# Selecting from crystals of space group P2/m by band gap

The search covers 8 crystals of space group P2/m. For each candidate, VASP calculates the band gap with HSEsol. The target is 0.71 eV, with a tolerance of 0.04 eV. The structures used here come from a prior relaxation with r2SCAN+D3(BJ).

Each candidate's mean atomic mass is available before the search starts. The values are as follows.

| candidate | mean atomic mass (u) |
|---|---|
| Sb4Te5Se | 120 |
| ZrHfTi2S8 | 52 |
| HfPtTe4 | 147 |
| HfPtS4 | 84 |
| VSnSe4 | 81 |
| HfPtSe4 | 115 |
| HfTiSe4 | 90 |
| ZrTiTe4 | 108 |

Earlier results for crystals of space group P2/m show that those with a higher mean atomic mass mostly have a smaller band gap. This guides the choice of candidates. The search begins with HfPtTe4, which gives a band gap of 0.00 eV. The value is too low. ZrTiTe4 is calculated next, because its mean atomic mass of 108 u is lower. The result is 0.00 eV. The value falls short of the target. A crystal with a lower mean atomic mass is chosen next: VSnSe4, at 81 u. It gives 0.00 eV. The target is higher than this result. The next choice is ZrHfTi2S8, whose mean atomic mass is lower, at 52 u. It gives 1.03 eV. The interval for the wanted mean atomic mass is now bounded by 52 u and 81 u. This interval follows from the results so far and the search rule. No untried candidate lies inside it, so the search ends here. In total, four runs were made. The nearest value came from ZrHfTi2S8, at 1.03 eV.